The question was at which biaxial strain in the (001) plane the density of Si2SnO6 (C2) reached 3.57 g/cm³, within 0.01 g/cm³. It was answered with revTPSS calculations in VASP 6.6.1. Runs were available for -2.4, -1.6, -0.8 and 0 %, and only for these.

The first run, at 0 %, gave 3.48 g/cm³. It is known that stretching a crystal usually lowers its density. With the value too low, −0.8 % was chosen next and gave 3.52 g/cm³. Taking a straight line through the previous two runs, the target lay at about −1.80 %. −1.6 % was the nearest setting available and gave 3.57 g/cm³. The search ended here, since the result was within the tolerance.